This search finds the biaxial strain in the (0001) plane for which the density of ZrTa8AlC6 (P-6m2) equals 12.632 g/cm³ within 0.020 g/cm³. Calculations: SevenNet-l3i5, SevenNet. Calculations exist for -1.6, -0.8, 0, +0.8 and +1.6 % and for no other settings.

Starting at 0 % yields 12.724 g/cm³. Because stretching a crystal usually lowers its density, a result that is too high calls for a move toward +1.6 %. That run gives 12.523 g/cm³. A straight line through the last two points gives about +0.73 %. The nearest available setting is +0.8 %. It yields 12.624 g/cm³. The value is close enough. The search ends after three runs.